The target was a pressure of -12.6 GPa for Co (diamond), within 1.0 GPa, reached by varying the volume per atom. The calculations used PBEsol in the unnamed code. Runs were possible only at 12.54, 13.11, 13.68, 14.182, 14.195, 14.82, 15.39 and 15.96 Å³.

The first run, at 13.11 Å³, gave 15.1 GPa. The last value came out too high. As a smaller volume means a higher pressure, the appropriate side was clear, and 14.182 Å³ produced 0.1 GPa. A linear estimate from the last two runs put the target near 15.090 Å³. The run at 14.82 Å³, the closest setting available, gave -5.4 GPa.

The last two results, joined by a straight line, pointed to about 15.655 Å³. The nearest setting was 15.39 Å³, which gave -9.7 GPa. From a straight line through the last two points, the target lay at about 15.774 Å³. A run at the nearest available setting, 15.96 Å³, returned -13.1 GPa. This was close enough to -12.6 GPa to end the search. In total it took five runs.